Adjusting strain along [111] under uniaxial stress to reach a set density for GaN (zinc blende)

Objective: a density of 6.119 g/cm³ ± 0.009 g/cm³ for GaN (zinc blende), reached by adjusting the strain along [111] under uniaxial stress. Method: LDA, run in SIESTA 5.4.2. Only -1.5, 0, +1.5 and +3 % are available as settings for the runs.

The initial calculation is made at +1.5 % and returns 6.176 g/cm³. The result so far is too high, and stretching a crystal usually lowers its density. On that basis the search continues with +3 %, which returns 6.115 g/cm³. This is within tolerance of the target, and the search ends. Exactly 6.119 g/cm³ would correspond to about +2.90 %, by interpolation between runs.